### Worked solution: matching the density of AlGa2InO6 (Cm) by choice of biaxial strain in the (001) plane

I want the biaxial strain in the (001) plane at which AlGa2InO6 (Cm) has a density of 5.405 g/cm³, to within 0.010 g/cm³. To find it, I run PBE calculations in SIESTA 5.4.2. Only the following settings can be computed: -1.6, -0.8, 0, +0.8 and +1.6 %.

A first run at 0 % yields 5.348 g/cm³. The result is too low. I know that stretching a crystal usually lowers its density, so the next setting is −1.6 %. It gives 5.471 g/cm³. I draw a straight line through the last two results. It meets the target near −0.74 %, so I run at −0.8 %, the closest setting, and get 5.410 g/cm³. That is close enough to the target of 5.405 g/cm³, and I stop.